Finding a target band gap among crystals that contain lutetium

To find which of 9 crystals that contain lutetium reaches a band gap of 2.9 eV within 0.2 eV, the band gap is calculated for one candidate after another with r2SCAN in VASP 6.6.1. All calculations start from structures previously relaxed with PBE.

Each candidate's mean atomic mass is available in advance, as listed here.

```
candidate	structure	mean atomic mass (u)
LuScN2	P4/mmm	62.0
LuAlO3	R3m	50.0
LuInAu2	Heusler	170.9
Rb2LaLuS4	C2/m	76.6
LuGaAg2O4	C2/m	65.6
LuTaO4	I4_1md	70.0
LuTa2BiSe8	Cm	114.8
LuAlO3	R3c	50.0
LuAlGaInO6	Cm	48.2
```

For crystals that contain lutetium, previous results link a higher mean atomic mass to a smaller band gap in most cases, which informs the next choice.

1. The search starts with LuGaAg2O4, which gives 1.4 eV.
2. Too low. The next choice is LuAlGaInO6, whose mean atomic mass is lower at 48.2 u. It yields 2.8 eV.

The target value 2.9 eV is met by this crystal, and the search stops.